# Screening crystals that contain nitrogen by static permittivity

The question is which of 14 crystals that contain nitrogen has a static permittivity of 11.97, within 1.00. The static permittivity is calculated with PBE in VASP, one candidate at a time. Earlier calculations have already provided the minimum direct gap of every candidate, summarised in the table that follows.

| candidate | structure | minimum direct gap (eV) |
|---|---|---|
| Sc2Al3In3N8 | Cmm2 | 1.553 |
| ScNbN2O | Cmmm | 1.541 |
| ScAl2N3 | Cmc2_1 | 2.968 |
| Mg2SiSnN4 | I-4 | 2.325 |
| NbNO | I4_1md | 1.501 |
| ZrSi2N4 | I-42d | 3.181 |
| YScN2 | P3m1 | 2.019 |
| AlB3N4 | P-43m | 3.600 |
| RbScCdN2 | P-4m2 | 1.321 |
| ScAl2InN4 | P-42m | 2.488 |
| YAlGaN3 | Cm | 2.571 |
| ScAl2GaN4 | Cm | 3.154 |
| H4NF | P6_3mc | 6.198 |
| Al3BN4 | P-43m | 3.363 |

Earlier results for crystals that contain nitrogen show that those with a larger minimum direct gap mostly have a lower static permittivity, and this guides the choice of candidates.

1. First to be calculated is H4NF, which comes out at 4.00.
2. Since the result lies below the target, the next candidate should have a smaller minimum direct gap. The crystal AlB3N4, with 3.600 eV, gives 8.82.
3. Following a straight line through the last two results, the target should lie at a minimum direct gap of about 1.902 eV. The nearest candidate still available is YScN2, with 2.019 eV, and it gives 17.12.
4. The last two results, taken on a straight line, point to a minimum direct gap of about 3.000 eV, so ScAl2N3 is chosen, whose minimum direct gap of 2.968 eV is closest among those left. It gives 11.77.

The value is close enough to the target of 11.97, so the search ends with this crystal.